The question is which pressure brings the volume per atom of HgO (rock salt) to 13.66 Å³, within 0.06 Å³. Calculations with MS1 in VASP answer it. The available settings are 0, 4, 8, 12 and 16 GPa. No others can be run.

The search starts at 16 GPa. The result is 13.25 Å³. So far the result is too low. Since pressure lowers the volume per atom, the next setting is 12 GPa. It gave 13.53 Å³. Right direction, too small a step. The next setting is 8 GPa. It yields 13.85 Å³. Settings 8 GPa and 12 GPa are neighbours. Their results enclose 13.66 Å³. Neither is within the tolerance. The nearest result belongs to 12 GPa: 13.53 Å³. A linear estimate gives about 10.4 GPa.

Below is the full list of runs, from first to last.

| pressure (GPa) | volume per atom (Å³) |
|---|---|
| 16 | 13.25 |
| 12 | 13.53 |
| 8 | 13.85 |